Density of Al5B2As5P2 (R3m) as a function of biaxial strain in the (0001) plane

The biaxial strain in the (0001) plane is varied until the density of Al5B2As5P2 (R3m) equals 3.53 g/cm³ to within 0.01 g/cm³. Each run is a calculation with r2SCAN in VASP 6.6.1. The set of admissible settings is restricted to 0, +1, +2 and +3 %.

An initial calculation at 0 % yields 3.59 g/cm³.

At this stage the result is too high. It is known that stretching a crystal usually lowers its density. The search therefore moves to +1 %, where the calculated value is 3.53 g/cm³.

This result is within the tolerance, and the search ends after two runs.